**A minimum direct gap target and a screen of crystals of space group P3m1 that contain oxygen**

The question is which of 9 crystals of space group P3m1 that contain oxygen has a minimum direct gap of 3.3 eV, within 0.1 eV. The minimum direct gap is calculated with SCAN in GPAW, one candidate at a time. Before these runs, all structures were relaxed with PBEsol. The mean atomic mass is already known for every candidate, as listed below.

| candidate | mean atomic mass (u) |
|---|---|
| ScGaO3 | 33 |
| LuScO3 | 54 |
| MgZnO2 | 30 |
| YScO3 | 36 |
| LaScO3 | 46 |
| LuYO3 | 62 |
| LaAlO3 | 43 |
| LaYO3 | 55 |
| LaLuO3 | 72 |

Earlier results for crystals of space group P3m1 that contain oxygen show that those with a higher mean atomic mass mostly have a larger minimum direct gap, which helps guide the choice.

I began with MgZnO2 and got a minimum direct gap of 2.2 eV.

The value falls short, so the choice falls on LaAlO3, which has a higher mean atomic mass of 43 u. It gives 3.3 eV.

With that, the search is over, since this crystal meets the target within tolerance.